We ask at which strain along [11-20] under uniaxial stress the uniaxial stress of SrZn2Sb2 (P-3m1) reaches 2.133 GPa, within 0.200 GPa, and answer this with r2SCAN calculations in VASP. Runs are available at -3, -1.5, +1.5 and +3 % and at no other settings.

The first run, at -1.5 %, gives -1.304 GPa. The value so far is too low. Since more stretching needs more tensile stress, the next run moved to +3 %, which gave 2.196 GPa. This meets the target of 2.133 GPa within the tolerance, which concludes the search. For exactly 2.133 GPa, interpolating between the runs gives a setting of about +2.92 %.